We look for the pressure at which Ba2TiSnO6 (P4/mmm) has a mean nearest-neighbour distance of 2.146 Å. A result within 0.002 Å of this counts as a match. All runs use LDA in SIESTA. We cannot choose any setting we like here. The only ones we can run are 0, 2.5, 5 and 10 GPa.

As a starting point we choose 2.5 GPa, and the calculation gives 2.137 Å.

The value so far is too low. We know that pressure usually brings the atoms closer together, so the next setting should lie on the side this points to. We try 0 GPa, which gives 2.146 Å. Because this is within the tolerance, the search is finished after two runs.